## Searching among crystals that contain zirconium for a chosen band gap

Which of 10 crystals that contain zirconium has a band gap of 3.55 eV, to within 0.10 eV? To find out, the band gap is calculated for one candidate at a time with AM05 in Quantum ESPRESSO 7.5. Before any of these values were calculated, the structures were relaxed using PBEsol.

What we do know beforehand is the mean atomic mass of every candidate, as follows.

| candidate | mean atomic mass (u) |
|---|---|
| Zr2RuC (P6_3/mmc) | 73.88 |
| ZrNbPb2O6 (P4mm) | 69.45 |
| Zr2HfNbO8 (Pmm2) | 48.49 |
| PbZrO3 (P4mm) | 69.28 |
| ZrHfTi2O8 (I-4m2) | 41.12 |
| ZrHfTi2Si4 (Pm) | 59.72 |
| ZrAl2Ru3 (P-3m1) | 74.73 |
| Zr2HfTiO8 (C222) | 44.73 |
| Sr2ZrHfO6 (P4/mmm) | 54.09 |
| ZrHf2TiO8 (P-42m) | 52.01 |

Among crystals that contain zirconium, a higher mean atomic mass has usually gone together with a smaller band gap. That pattern steers the search.

We start with Zr2HfTiO8, which gives 3.06 eV.

The last result is too low. Going to a lower mean atomic mass means ZrHfTi2O8, with 41.12 u, and its result is 3.53 eV.

That settles it: this is the crystal that meets the target of 3.55 eV.